Which of 12 crystals that contain nickel has a maximum instantaneous d-shell moment of 1.26 μB, within 0.01 μB? We answer this by calculating candidates one by one with PBEsol+DMFT in w2dynamics. These calculations start from structures previously relaxed with r2SCAN. DMFT describes the paramagnet at 600 K. We begin from the maximum lasting d-shell moment of each candidate, known from earlier calculations and shown in the table below.

```
candidate	structure	max. lasting moment of a d shell (μB)
HfAlNi2	Heusler	0.088
Ni4W	I4/m	0.092
SrNi2O6	P-31m	0.130
HfNiSi2	Pmn2_1	0.021
Nb2Al3Ni	P6_3/mmc	0.084
In3NiPd	P3m1	0.032
NiPdGe	P4/nmm	0.019
NiSnSb	half-Heusler	0.062
AlNi	P2_13	0.042
Al2Ni2CuAg5	Pm	0.417
Ta2Ni	I4/mcm	0.048
Al2Ni	P2_1/m	0.045
```

Earlier results help here. Among crystals that contain nickel, those whose maximum lasting d-shell moment is larger mostly have a maximum instantaneous d-shell moment that is larger, and this guides the choice. We begin with NiPdGe, which gives 0.97 μB. Being below the target, this points to a larger maximum lasting d-shell moment, so we try SrNi2O6 at 0.130 μB. It yields 1.26 μB. It matches the target of 1.26 μB, and the search stops with this crystal.